To find the pressure at which the lattice parameter c of Ba2PbO4 (I4/mmm) comes to 13.01 Å (within 0.03 Å), I did a series of PET-OMat-S calculations with UPET. Runs are possible at 0, 5, 10, 15 and 20 GPa and at no setting in between.

At 0 GPa, the first result was 13.41 Å. With the current value too high, and given that pressure usually shortens the lattice parameters, the sensible next step was 5 GPa. It produced 13.25 Å. Right direction, not far enough. Going on to 10 GPa gave 13.11 Å. The last two runs, joined by a straight line, point to roughly 13.6 GPa. I used 15 GPa, the closest available, and it gave 13.00 Å. That was close enough, so the search ended after four runs.

In case it helps, the table below has each of these runs, in the order they were made.

```
pressure (GPa)  c (Å)
0               13.41
5               13.25
10              13.11
15              13.00
```